Finding the right strain along [010] under uniaxial stress for a target band gap of WMoO6 (P2_1)

For WMoO6 (P2_1), which strain along [010] under uniaxial stress brings the band gap to 1.184 eV, give or take 0.002 eV? We find out by running PW91 in SIESTA 5.4.2. Keep in mind that the runs are limited to -2.25, -1.5, -0.75 and 0 %.

At 0 %, the first result is 1.106 eV. We started at the edge of the range and landed too low. From here the search can only go one way, so we try -1.5 %. This gives 1.185 eV. This lands close enough to 1.184 eV, and we stop.